Search over the share of Se replaced by S for a specified lattice parameter a in Rb2Se (antifluorite)

Target: a lattice parameter a of 7.9710 Å for Rb2Se (antifluorite), within 0.0100 Å. The setting varied is share of Se replaced by S, and each run is carried out with PBE in Quantum ESPRESSO. The permitted settings are fixed at 0, 25, 50, 75 and 100 %, and no other values can be requested.

Starting at 0 % gives a value of 8.1152 Å.

The first run used a setting at the end of the available range, and its result was too high. Only settings on one side therefore remain, and the next to try is 50 %, which gives 7.9734 Å.

That is within the tolerance of the target value, and no further runs are needed.